Setting the longitudinal speed of sound of AgCl (rock salt) through the share of Ag replaced by Na

The question is at which share of Ag replaced by Na the longitudinal speed of sound of AgCl (rock salt) reaches 3.791 km/s, within 0.060 km/s. It is answered by calculations with PBEsol in Quantum ESPRESSO. At settings other than 0, 25, 50 and 100 %, no runs could be done.

A first run is made at 25 %. It gives 3.569 km/s.

The value lies below the target. To establish the direction of change, a further run is made at 0 %, which yields 3.390 km/s.

A straight line through the last two runs reaches the target at about 56 %. The nearest available setting is 50 %, which gives 3.802 km/s.

With this value the tolerance is met, and the search is complete.